For GaAs (zinc blende), we look for the biaxial strain in the (001) plane that brings the mean nearest-neighbour distance to 2.4806 Å, allowing a tolerance of 0.0010 Å. Each run is a calculation with PBE in VASP. We should keep in mind that runs can only be made at the following settings: -2.4, -1.6, -0.8 and 0 %.

A first run at 0 % yields 2.4888 Å. The value so far is too high. Since stretching a crystal usually moves its atoms apart, the next setting should lie on the side this indicates, and so we take -1.6 %, which gives 2.4735 Å.

The straight line through the two most recent results crosses the target close to -0.86 %. So we run at -0.8 %, the nearest setting, and get 2.4811 Å. This is within the tolerance, and the search is complete after three runs.

The following table gathers the runs from the preceding steps, kept in their original order.

```
strain (%)  mean nearest-neighbour distance (Å)
0                                        2.4888
-1.6                                     2.4735
-0.8                                     2.4811
```